Using VASP with PBE, we calculate the electronic permittivity of one candidate at a time until one of the 9 crystals that contain chlorine comes within 0.05 of 2.59.

For each candidate, the band gap is known from previous calculations. We list these values first.

| candidate | structure | band gap (eV) |
|---|---|---|
| CaHCl | P4/nmm | 3.91 |
| Li6CdCl8 | Fm-3m | 4.18 |
| CsCaBrCl2 | P4/mmm | 4.92 |
| CdHSeCl | P6_3mc | 1.69 |
| LiAgCl2 | Pmn2_1 | 2.39 |
| Cs2NaLuCl6 | Fm-3m | 5.32 |
| RbKSr2Cl6 | Cmmm | 4.81 |
| CsMgCl3 | P6_3/mmc | 5.11 |
| Li4I3Cl | Pm-3m | 4.31 |

Earlier results for crystals that contain chlorine show that those with a larger band gap mostly have a lower electronic permittivity. We use this to guide the choice.

1. We start with CdHSeCl. Its electronic permittivity is 4.15.
2. Too high. We therefore choose CsMgCl3, with a larger band gap of 5.11 eV, and obtain 2.62.

That is within the tolerance, so this crystal is the one we wanted.